We wish to identify which of 13 crystals of three elements comes within 6 cm⁻¹ of a minimum optical phonon frequency of 109 cm⁻¹. Each candidate is calculated separately in the unnamed code with r2SCAN.

The table below lists the volume per atom of each candidate, as known from earlier calculations.

```
candidate              volume per atom (Å³)
Cd2SeS (I-42d)                        27.05
Al2GaSb3 (P3m1)                       29.27
MgZn5Te6 (Pmm2)                       29.41
Y2C3N6 (C2/m)                         12.75
Cs2ZrI6 (Fm-3m)                       45.91
NbWSi4 (P4/mmm)                       13.98
NbNiSi (half-Heusler)                 14.96
Ag2SiO3 (Pmmn)                        12.81
In7Sb3As4 (R3m)                       31.34
TaCu3S4 (I-42m)                       18.69
NbAlO4 (Pbcn)                         10.03
ZrWN (P3m1)                           13.95
SiPN3 (Amm2)                          10.80
```

Within crystals of three elements, earlier results show that the minimum optical phonon frequency is mostly lower when the volume per atom is larger. This observation guides the choice that follows.

We begin with Cs2ZrI6. Its minimum optical phonon frequency comes out as 14 cm⁻¹. We are below the target, so we look for a smaller volume per atom. The choice falls on In7Sb3As4, with 31.34 Å³, which gives 22 cm⁻¹. Since the value is too low, the next candidate should have a smaller volume per atom. We take TaCu3S4 (18.69 Å³) and find 68 cm⁻¹. This is too low, so we next choose a crystal with a smaller volume per atom: Y2C3N6, whose volume per atom is 12.75 Å³. It gives 110 cm⁻¹. Its value matches the target of 109 cm⁻¹ within the tolerance, so this crystal is the one we sought.